## Screening crystals that contain palladium by maximum atomic spin moment

Task: which of 8 crystals that contain palladium has a maximum atomic spin moment of 3.32 μB, within 0.06 μB? We calculate the maximum atomic spin moment with PBE in FLEUR, one candidate at a time. The crystal structures were relaxed beforehand with another method, PBEsol.

Earlier calculations provide one more number per candidate, the density of states near the Fermi level. See the table.

| candidate | structure | DOS within 0.2 eV of the Fermi level (states/eV per atom) |
|---|---|---|
| MnFe3Pd2Pt2 | Pmmm | 1.08 |
| FePd6Pt | P4/mmm | 1.12 |
| MnNiPdPt | Pmmm | 0.88 |
| Fe3PdPt3 | R3 | 0.85 |
| MnFePd6 | P4/mmm | 0.70 |
| ZnCo3PdPt3 | P4mm | 0.97 |
| NiPd | WC type | 1.93 |
| MnCoNi5Pd | Pmm2 | 1.31 |

This rule holds for crystals that contain palladium in earlier results: if the density of states near the Fermi level is higher, the maximum atomic spin moment is mostly smaller. It guides the search.

We start with MnCoNi5Pd. Its maximum atomic spin moment comes out as 2.97 μB. This falls short. We try FePd6Pt, with a lower density of states near the Fermi level of 1.12 states/eV per atom. It gives 3.31 μB. This is the crystal we were looking for.